This search identifies, among 11 crystals of space group I-42m, a crystal whose transverse speed of sound equals 1.781 km/s within 0.080 km/s, calculating one candidate at a time (LDA, CP2K 2026.2).

Previously calculated volumes per atom of the candidates are given below.

```
candidate   volume per atom (Å³)
Ag2HgSnSe4                 26.62
Zn4TeSe2S                  22.24
GaCd2AgS4                  22.39
GaCd2AgSe4                 25.61
ZnGa2SiAs4                 21.53
In4AsP3                    25.55
Al4AsP3                    20.55
Ga4AsP3                    20.30
Zn2GaAgS4                  19.58
Al2CuAgTe4                 27.87
Hg4TeS3                    26.79
```

The choice is guided by earlier results for crystals of space group I-42m: those with a larger volume per atom mostly have a lower transverse speed of sound. For Hg4TeS3, the first candidate, the transverse speed of sound is 1.357 km/s. This is too low, so a crystal with a smaller volume per atom follows: GaCd2AgSe4 (25.61 Å³), giving 1.775 km/s. This crystal is the one sought, and the search ends.